At which strain along [1-100] under uniaxial stress would the minimum direct gap of CdZnS2 (P3m1) come to 1.239 eV, within 0.006 eV? This was determined by PBEsol calculations in GPAW. Calculations could be carried out only at -3.6, -2.4, -1.2 and 0 %.

A first calculation was made at 0 %. The result was 1.317 eV. A value that was too high came from the first run, which had used the setting at the end of the range. The search therefore continued with -2.4 % on the only side left, and this run gave 1.242 eV. With the result within the tolerance around the target of 1.239 eV, the search was complete after two runs.